This section describes how I searched 10 crystals that contain germanium for a longitudinal speed of sound of 3.98 km/s (within 0.20 km/s), computing the longitudinal speed of sound for each candidate in turn with PBE in the unnamed plane-wave code.

Each candidate's mean nearest-neighbour distance was already available from earlier calculations. I list them here.

<table>
<tr><th>candidate</th><th>structure</th><th>mean nearest-neighbour distance (Å)</th></tr>
<tr><td>La3ScGe3</td><td>P-6m2</td><td>2.98</td></tr>
<tr><td>Si9Ge3N16</td><td>P1</td><td>1.75</td></tr>
<tr><td>ZrTiGe</td><td>Cmcm</td><td>2.69</td></tr>
<tr><td>CaSiGe</td><td>R3m</td><td>2.69</td></tr>
<tr><td>LiGe2BiO6</td><td>P4/mmm</td><td>2.04</td></tr>
<tr><td>Si3GeN4O2</td><td>P1</td><td>1.69</td></tr>
<tr><td>ZnCdGeSnO6</td><td>R3</td><td>1.95</td></tr>
<tr><td>GeSn4C3</td><td>P-43m</td><td>2.30</td></tr>
<tr><td>Si3GeO8</td><td>C2</td><td>1.64</td></tr>
<tr><td>Na2CdGe</td><td>F-43m</td><td>3.07</td></tr>
</table>

Among crystals that contain germanium, a larger mean nearest-neighbour distance has mostly gone with a lower longitudinal speed of sound in earlier results, and I chose candidates accordingly. The longitudinal speed of sound of Si3GeN4O2, the first candidate, is 8.44 km/s. Because this is too high, I picked Na2CdGe next, with a larger mean nearest-neighbour distance (3.07 Å). The calculation yields 3.32 km/s. From a linear estimate based on the last two results, the target corresponds to a mean nearest-neighbour distance near 2.89 Å. The closest remaining candidate is La3ScGe3, with 2.98 Å. Its result is 4.04 km/s. With this result, the crystal meets the target value 3.98 km/s, and no further candidates were needed.